We searched for the strain along [001] under uniaxial stress that brought the mean nearest-neighbour distance of VAlFe2 (Heusler) to 2.4303 Å, within 0.0009 Å, using PBEsol calculations in VASP 6.6.1. Calculations were possible only at -4.5, -3, -1.5 and 0 %, so the search was restricted to these settings.

We started at 0 %, which gave 2.4420 Å. The next setting followed from physics: stretching a crystal usually moves its atoms apart. As the value was too high, we ran -3 %, which gave 2.4298 Å. With this result inside the tolerance, the search was complete after two runs.